The aim was to find the biaxial strain in the (001) plane at which the effective hole mass of Sc3InN4 (C2/c) came to 0.595 mₑ, within 0.005 mₑ. The runs used PBEsol in VASP 6.6.1. Only a fixed set of settings was available for the simulations: -1.5, 0, +1.5 and +3 %.

Starting at 0 %, the calculation returned 0.567 mₑ.

Too low, and with only one point the direction was unknown. A second run at +3 % gave 0.489 mₑ.

According to a linear estimate from the last two points, the target lay at about −1.1 %. The run at −1.5 %, the nearest setting, gave 0.597 mₑ.

That was close enough to 0.595 mₑ, and the search ended after three runs.